Using PET-OMAD-S in UPET 0.3.1, we look for the share of Si replaced by Ge that brings the lattice parameter a of WSi2 (I4/mmm) to 4.622 Å, within 0.007 Å. We restrict the search to 0, 12.5, 62.5, 87.5 and 100 %, since these are the only settings at which a run is possible.

We start with 0 % and obtain 4.532 Å. Our first choice is the setting at one end of the range, and the result is too low. Only one side is left to search. We continue with 12.5 %, which gives 4.552 Å. A straight line through the last two runs reaches the target at about 56 %. The nearest available setting is 62.5 %, which gives 4.624 Å. This result meets the target within the tolerance, and the search ends.